Choice of a crystal among crystals of space group Pm by shear modulus

Which of 12 crystals of space group Pm has a shear modulus of 7.3 GPa, within 1.0 GPa? The shear modulus is calculated with SevenNet-0+D3(BJ) in SevenNet 0.13.0, one candidate at a time.

Each candidate's formation energy, as found in earlier calculations, appears in the table below.

```json
[
  {"candidate": "CdHg5Se3S3", "formation energy (eV/atom)": -0.259},
  {"candidate": "Bi4Sb4Te5SeS6", "formation energy (eV/atom)": -0.280},
  {"candidate": "Mg2CdSnO4", "formation energy (eV/atom)": -1.860},
  {"candidate": "AlGa3B2P6", "formation energy (eV/atom)": -0.281},
  {"candidate": "Ga2BP3", "formation energy (eV/atom)": -0.266},
  {"candidate": "Ga3In5Se5S3", "formation energy (eV/atom)": -0.555},
  {"candidate": "Sb2AsPO8", "formation energy (eV/atom)": -1.642},
  {"candidate": "HfSn3SeS7", "formation energy (eV/atom)": -0.795},
  {"candidate": "CdHg5Se5S", "formation energy (eV/atom)": -0.250},
  {"candidate": "Mo4Te3Se5", "formation energy (eV/atom)": -0.583},
  {"candidate": "W4Te3S5", "formation energy (eV/atom)": -0.647},
  {"candidate": "Zr3HfSe6S2", "formation energy (eV/atom)": -1.416}
]
```

Among crystals of space group Pm, a higher formation energy has mostly gone with a lower shear modulus in earlier results, and the search uses this as a guide. The calculation for Ga2BP3 comes first and yields 33.4 GPa. To lower the result, a crystal with a higher formation energy is taken: CdHg5Se5S (-0.250 eV/atom). Its result is 7.6 GPa. This is the crystal that was looked for, and the search stops here.